**Search of crystals of space group P2/m for a set value of formation energy**

A formation energy of -3.13 eV/atom, to within 0.10 eV/atom, is sought among 12 crystals of space group P2/m. Each candidate in turn is calculated with r2SCAN in the unnamed code.

Each candidate is listed below together with its mean atomic mass, which is already known.

```
candidate  mean atomic mass (u)
Ti3VO8                       27
In2Ag9Bi                    117
FeRuSe4                      79
Li2YSbTe4                    92
ScNbMo2                      82
Sc5InN6                      35
HfTiMo2N4                    59
Ti3TaO8                      38
AlGaCu2O4                    36
HfNbMo2                     116
Ta5Nb                       166
GeSn3O8                      46
```

Previous work on crystals of space group P2/m shows that a higher mean atomic mass usually goes with a higher formation energy. Within crystals of space group P2/m, this serves as a guide when choosing which candidate to calculate.

The first candidate is ScNbMo2, with a formation energy of 0.11 eV/atom. Since the result exceeds the target, Ti3VO8 is chosen next for its lower mean atomic mass of 27 u. Its value is -3.12 eV/atom. This crystal matches the target within the tolerance and is the one sought.